The aim here is to find the strain along [1-100] under uniaxial stress at which Sb2Te3 (R-3m) has a transverse strain of -0.564 %, give or take 0.050 %. Each run uses r2SCAN+rVV10 in VASP. The available settings are limited to -1.6, -0.8, +0.8 and +1.6 %.

At -1.6 %, the first result is 0.549 %. The value so far is too high. Since a crystal that is stretched in one direction usually shrinks across it, the next run uses +0.8 %, which gives -0.268 %. The last two runs, joined by a straight line, suggest about +1.67 %. At +1.6 %, the nearest setting on offer, the result is -0.538 %. That is within tolerance of the target, so the search stops here after three runs.